Na6AsPO8 (P23): setting the minimum direct gap by pressure

For Na6AsPO8 (P23), runs with PBEsol in VASP search for the pressure that brings the minimum direct gap to 3.5 eV, within 0.1 eV. Sampling is restricted to 0, 2.5, 5 and 7.5 GPa, with nothing in between.

Starting at 0 GPa yields 3.3 eV.

With the first run at a limit of the range and its value too low, the remaining choices all lie on one side. The run at 5 GPa yields 3.7 eV.

Following a straight line through the last two runs leads to about 2.5 GPa. At 2.5 GPa, nearest to that, the result is 3.5 eV.

The target of 3.5 eV is met within the tolerance, and the search is complete after three runs.

For reference, every run from the steps above is collected here, in order.

| pressure (GPa) | minimum direct gap (eV) |
|---|---|
| 0 | 3.3 |
| 5 | 3.7 |
| 2.5 | 3.5 |